Which of 12 crystals of space group R3m has a volume per atom of 31.793 Å³, within 0.800 Å³? Candidates are calculated one at a time with MACE-MPA-0+D3(BJ) in MACE.

The mean atomic mass is available for all candidates beforehand:

<table>
<tr><th>candidate</th><th>mean atomic mass (u)</th></tr>
<tr><td>ScBiO3</td><td>60</td></tr>
<tr><td>SnPbAsP</td><td>108</td></tr>
<tr><td>Ga5Sb2As3</td><td>82</td></tr>
<tr><td>Ti2Pt2SiGe</td><td>98</td></tr>
<tr><td>ScSb3Te5S</td><td>108</td></tr>
<tr><td>Hf2SiGeO8</td><td>49</td></tr>
<tr><td>SbAsTeSe2</td><td>96</td></tr>
<tr><td>YSc3GaN5</td><td>36</td></tr>
<tr><td>KNaTaNbO6</td><td>43</td></tr>
<tr><td>BiSbTe3</td><td>143</td></tr>
<tr><td>Sc2O3</td><td>28</td></tr>
<tr><td>ZnIn2S4</td><td>60</td></tr>
</table>

The choice is guided by earlier results for crystals of space group R3m: a higher mean atomic mass there mostly comes with a larger volume per atom.

BiSbTe3 comes first and gives 32.729 Å³. Next, with a lower mean atomic mass: SnPbAsP (108 u), giving 31.915 Å³. This crystal is the one sought, and the search ends.